Our aim is a mean nearest-neighbour distance of 2.561 Å for GaIn2As2P (Imm2), within 0.001 Å, by choosing the biaxial strain in the (100) plane. We find the right setting through MACE-MPA-0 calculations done with MACE. Only the following settings can be computed: 0, +0.5, +1 and +1.5 %.

A first run at 0 % gives a value of 2.554 Å.

We know that stretching a crystal usually moves its atoms apart. With the current value too low, this points to +1 % as the next setting, and the run there gives 2.564 Å.

If we draw a straight line through the last two results, it meets the target near +0.70 %. We therefore run at +0.5 %, the closest available setting, and obtain 2.559 Å.

Between +0.5 % and +1 % there is no further setting to try, and the target of 2.561 Å sits between their results without either one being close enough. We therefore report +0.5 %, whose result of 2.559 Å is the closer one. If the value changed linearly between the two, the target would be reached at about +0.70 %.